Among 12 crystals that contain palladium, I wanted one with a longitudinal speed of sound of 4.12 km/s, to within 0.09 km/s. The longitudinal speed of sound was calculated with PET-MAD-S 1.6 in UPET 0.3.1 for one candidate at a time. From earlier calculations I have the volume per atom for every candidate:

```
candidate           volume per atom (Å³)
La2Pd3IrSi4 (P4mm)                  18.2
Pd4Si3Ge (Pm)                       15.1
InAuPd2 (P-3m1)                     17.3
ThPd (Pnma)                         24.2
K4PdPt (R-3m)                       36.6
AuPdSnSb (P3m1)                     21.9
Pd2Pt2Si3Ge (Pm)                    15.3
AuPd (P4/mmm)                       16.3
PdPtSi2 (Pmc2_1)                    14.9
PdPb4 (Ccce)                        28.0
CaPd (CsCl type)                    21.4
InAuPdPt (Pmm2)                     16.9
```

In earlier results for crystals that contain palladium, the longitudinal speed of sound is mostly lower when the volume per atom is larger. This trend guides the choice. I began with Pd2Pt2Si3Ge and got 4.88 km/s. To bring the value down I chose CaPd, with a larger volume per atom (21.4 Å³). It gives 4.09 km/s. Done: CaPd gives 4.09 km/s, which is within tolerance, after two runs in total.